NbC (rock salt): adjusting pressure to reach a given density

Target: a density of 7.923 g/cm³ for NbC (rock salt), to within 0.007 g/cm³, by varying the pressure. Calculations were done with PBEsol in Quantum ESPRESSO 7.5. The settings open to us are limited to 0, 2, 4 and 6 GPa.

The first run, at 4 GPa, gives 8.020 g/cm³.

Pressure raises the density, as is well established. With the value too high, the search moves to 0 GPa and obtains 7.922 g/cm³.

Close enough to 7.923 g/cm³, so the search is complete.